A search over the biaxial strain in the (001) plane for a target volume per atom of SiGe (Pmma)

For SiGe (Pmma), I determine with r2SCAN calculations in GPAW the biaxial strain in the (001) plane at which the volume per atom comes to 21.336 Å³ within 0.020 Å³. The settings available to me were -1.5, -1, -0.5 and 0 %, and I have no results in between.

At 0 %, the first calculation yields 21.466 Å³. At this point my result was too high. It is known that stretching a crystal usually gives it more volume, so the next setting I chose was -0.5 %, and it yielded 21.328 Å³. This matches the target of 21.336 Å³ within the tolerance, so I stopped the search after two runs.